Calculations with PET-OMat-S in UPET were used to determine the biaxial strain in the (0001) plane for which GaInAs2 (R-3m) reaches a mean nearest-neighbour distance of 2.745 Å, within 0.001 Å. The available runs are restricted to -1.6, -0.8, 0, +0.8 and +1.6 %, and intermediate settings were not computed.

We started at 0 %, which gives 2.740 Å. The value so far is too low, and since stretching a crystal usually moves its atoms apart, the next run moved to +1.6 %, which gave 2.752 Å. By a linear estimate from the last two results the target lies near +0.67 %, so the next run was at +0.8 %, the closest available, giving 2.745 Å. The target, 2.745 Å, is thus reached within the tolerance after three runs, and the search ends.